### Setting the volume per atom of Ti3WCN3 (P3m1) by strain along [11-20] under uniaxial stress

The aim is to find the strain along [11-20] under uniaxial stress at which Ti3WCN3 (P3m1) has a volume per atom of 9.708 Å³ within 0.005 Å³, using GFN1-xTB calculations in tblite. Runs are available only at 0, +0.5, +1 and +1.5 %.

At +1 %, the starting point, the result is 9.738 Å³.

The result so far is too high. Since stretching a crystal usually gives it more volume, the next run uses 0 %, which gives 9.676 Å³.

From the last two runs, a straight line places the target at roughly +0.52 %, so the nearest available setting, +0.5 %, is run next and gives 9.707 Å³.

This is within the tolerance, and the search ends.

The complete set of runs, in the order they were made, appears in the table below.

```
strain (%),volume per atom (Å³)
1,9.738
0,9.676
0.5,9.707
```